Using VASP with PBEsol, we search for the share of C replaced by Si at which the lattice parameter c of CN (Pnnm) equals 2.70 Å to within 0.03 Å. For this question, results are available only for 0, 25, 50, 75 and 100 %.

We start with 100 % and obtain 2.89 Å. Too high at the first, end-of-range setting. That leaves settings on one side only. The next, 50 %, gives 2.62 Å. If we draw a straight line through the last two results, it meets the target near 65 %. We therefore run at 75 %, the closest available setting, and obtain 2.77 Å. The search ends without a matching setting. The settings 50 % and 75 % are neighbours, and the target of 2.70 Å lies between their results, but neither result falls within the tolerance. The closer of the two is 75 %, with 2.77 Å. A straight line between the two results would reach the target at about 63 %.